I look for the biaxial strain in the (001) plane that gives ZrTiW2C4 (C2/m) a mean nearest-neighbour distance of 2.164 Å, within 0.001 Å. Method: r2SCAN, run in VASP. My choice is limited to 0, +0.8, +1.6 and +2.4 %.

First run, at 0 %: 2.157 Å. The value so far is too low. Since stretching a crystal usually moves its atoms apart, I moved to +0.8 %, which gave 2.162 Å. Still short of the target. I move further, to +2.4 %: 2.172 Å. The target lies between the results at +0.8 % and +2.4 %, so I try +1.6 %. It gives 2.169 Å. There is no setting to report. The target sits between the results for the adjacent settings +0.8 % and +1.6 %, and neither is close enough. Of the two, +0.8 % is closer (2.162 Å). On a straight line between them, 2.164 Å corresponds to about +1.03 %.

The table lists every run so far, in the order of execution.

| strain (%) | mean nearest-neighbour distance (Å) |
|---|---|
| 0 | 2.157 |
| 0.8 | 2.162 |
| 2.4 | 2.172 |
| 1.6 | 2.169 |